## Search among films with (10-11) faces for a target band gap

This section records a search among 12 films with (10-11) faces for one with a band gap of 0.92 eV, within 0.10 eV. Each candidate was calculated in turn with PBE in GPAW 26.7.0.

Values of the mean nearest-neighbour distance from earlier calculations are available for all candidates. They are listed here.

| candidate | crystal structure | film | mean nearest-neighbour distance (Å) |
|---|---|---|---|
| In(10-11) | R-3m | 5.8 Å | 3.250 |
| Bi(10-11) | R-3m | 7.5 Å | 3.123 |
| Al2O3(10-11) | R-3c | 7.9 Å | 1.791 |
| In2S3(10-11) | R-3c | 11.0 Å | 2.513 |
| Te(10-11) | P3_121 | 18.9 Å | 2.858 |
| Cu(10-11) | hcp | 5.9 Å | 2.535 |
| GeO2(10-11) | P3_221 | 10.5 Å | 1.765 |
| TiO2(10-11) | P3_121 | 3.9 Å | 1.882 |
| Li3Bi(10-11) | P6_3/mmc | 11.2 Å | 2.731 |
| BaCd2As2(10-11) | P-3m1 | 7.1 Å | 2.815 |
| Sc2O3(10-11) | R-3c | 4.4 Å | 1.999 |
| Zn(10-11) | hcp | 8.3 Å | 2.622 |

For films with (10-11) faces, earlier results indicate that a larger mean nearest-neighbour distance mostly goes with a smaller value of band gap, and I chose the candidates with this in mind. My first calculation was for Sc2O3(10-11). The result is 3.05 eV. Too high, so I looked for a larger mean nearest-neighbour distance and took BaCd2As2(10-11) (2.815 Å). The result is 0.67 eV. A straight line through the last two results puts the target at a mean nearest-neighbour distance of about 2.729 Å. Of the remaining candidates, Li3Bi(10-11) comes nearest, at 2.731 Å. It gives 0.62 eV. The result for Li3Bi(10-11) moved away from the target, against the rule of thumb, so the mean nearest-neighbour distance is not all that counts. I continue the search. Since the result is too low, the next candidate has a smaller mean nearest-neighbour distance. I chose Zn(10-11) (2.622 Å), which gives 0.00 eV. Here the result for Zn(10-11) went against the rule of thumb, away from the target. Since the mean nearest-neighbour distance does not settle it, the search continues. Since the result is too low, the next candidate has a smaller mean nearest-neighbour distance. I chose In2S3(10-11) (2.513 Å), which gives 0.89 eV. I therefore take this crystal as the answer to the search, after five runs in total.